At which biaxial strain in the (0001) plane does the density of Zn8Se3S5 (P3m1) come to 4.61 g/cm³, within 0.01 g/cm³? This is determined here by calculations with Stillinger-Weber, carried out in LAMMPS. Runs can be performed at -2, -1, 0, +1 and +2 %, and at no settings in between.

A first calculation at 0 % returns 4.56 g/cm³. At this point the result is too low. It is known that stretching a crystal usually lowers its density. This points the search toward −1 %, where the value is 4.61 g/cm³. The result lies within the tolerance, and the search is complete after two runs.